**Finding the pressure at which TaC (rock salt) reaches a target volume per atom**

The question is at which pressure the volume per atom of TaC (rock salt) reaches 10.941 Å³, within 0.010 Å³. This can be answered with calculations using TPSS in VASP 6.6.1. Of all the settings one might want, only 0, 2.5, 5 and 7.5 GPa can actually be computed.

The first run, at 0 GPa, gives 11.186 Å³. So far the result is too high, and because pressure lowers the volume per atom, the search moves to 5 GPa. That run gives 11.023 Å³. From a straight line through the two most recent results, the target should be at about 7.5 GPa. The run at 7.5 GPa, as close as possible to that, gives 10.945 Å³. This result is close enough to 10.941 Å³, and the search ends after three runs.